We want the pressure at which AgPbBrO (P4/nmm) has a minimum direct gap of 0.88 eV, within 0.02 eV. To find it, runs are made with r2SCAN+rVV10 in VASP. The choice of settings is limited to 0, 1, 2, 3 and 4 GPa, and no further values can be calculated.

We begin at 0 GPa, which gives 0.65 eV.

With the first run already at an end of the range and its value too low, there was just one direction left to go. Moving that way to 1 GPa gave 0.69 eV.

That was a move in the right direction, though not a large enough one. Going further, to 2 GPa, gives 0.79 eV.

A straight line through the last two runs reaches the target at about 2.9 GPa. The nearest available setting is 3 GPa, which gives 0.88 eV.

The value lies inside the tolerance, so the search finishes with four runs.